The question is which of 9 zinc-doped crystals has a substitution energy of 0.622 eV, within 0.100 eV. The substitution energy is calculated for one candidate at a time with PET-OMat-S in UPET. For reference, change in volume per atom is listed below for all candidates, taken from calculations made earlier.

```json
[
  {"candidate": "Ni2SiGe", "crystal structure": "P2_1/m", "defect": "Zn-doped, cell of 32 atoms", "change in volume (%)": 0.44},
  {"candidate": "Al3PN2", "crystal structure": "P3m1", "defect": "Zn-doped, cell of 36 atoms", "change in volume (%)": 0.55},
  {"candidate": "Ni", "crystal structure": "fcc", "defect": "Zn-doped, cell of 27 atoms", "change in volume (%)": 0.75},
  {"candidate": "LaNiBN", "crystal structure": "P4/nmm", "defect": "Zn-doped, cell of 32 atoms", "change in volume (%)": 1.20},
  {"candidate": "Ga3CoCu", "crystal structure": "P3m1", "defect": "Zn-doped, cell of 30 atoms", "change in volume (%)": 2.12},
  {"candidate": "Ga4In2As5P", "crystal structure": "Pmm2", "defect": "Zn-doped, cell of 24 atoms", "change in volume (%)": -0.40},
  {"candidate": "GePbB2O6", "crystal structure": "R-3", "defect": "Zn-doped, cell of 40 atoms", "change in volume (%)": 2.52},
  {"candidate": "AlN", "crystal structure": "rock salt", "defect": "Zn-doped, cell of 32 atoms", "change in volume (%)": 2.61},
  {"candidate": "Ga2InAs3", "crystal structure": "Cmc2_1", "defect": "Zn-doped, cell of 24 atoms", "change in volume (%)": -0.45}
]
```

The candidates were chosen with the help of a trend seen in earlier results for zinc-doped crystals: where the change in volume per atom is larger, the substitution energy is mostly higher as well. Zn-doped Al3PN2 is calculated first, and its substitution energy comes out as 1.444 eV. Since the value is too high, a smaller change in volume per atom is looked for. Zn-doped Ga4In2As5P (-0.40 %) is chosen and gives 0.456 eV. Since the value is too low, a larger change in volume per atom is looked for. Zn-doped Ni2SiGe (0.44 %) is chosen and gives 0.656 eV. The search is complete at this point. The crystal sought is this one, found after three runs.